Let's find a crystal among 13 crystals that contain sulfur whose longitudinal speed of sound is 3.636 km/s, within 0.050 km/s. We run UPET with PET-OMat-S on one candidate at a time.

To guide the choice we have the mean atomic mass for all candidates, as listed here.

```
candidate	mean atomic mass (u)
MgZn2Cd3S6 (P3m1)	57
CdCoC2S6 (R-3)	39
K6SeS2 (I4/mmm)	42
Zn5HgS6 (P3m1)	60
Ga2Se2S (Imm2)	66
ZnCdHgS3 (P3m1)	79
Cd6TeSe2S3 (P31m)	88
Mg2Zn2TeS3 (P3m1)	50
Cd6SeS5 (Cm)	76
Cd4Te2SeS (R3m)	102
Co2SeS (P-6m2)	57
NaAlHg2S4 (I-42m)	72
NaCrTeS4 (P2/m)	47
```

For crystals that contain sulfur, earlier results suggest that a higher mean atomic mass mostly goes with a lower longitudinal speed of sound. That tells us which candidate to try. The first candidate is ZnCdHgS3, which gives 3.905 km/s. The result exceeds the target. The next choice, Cd6TeSe2S3, has a higher mean atomic mass of 88 u and gives 3.622 km/s. This is the one, so we stop the search here.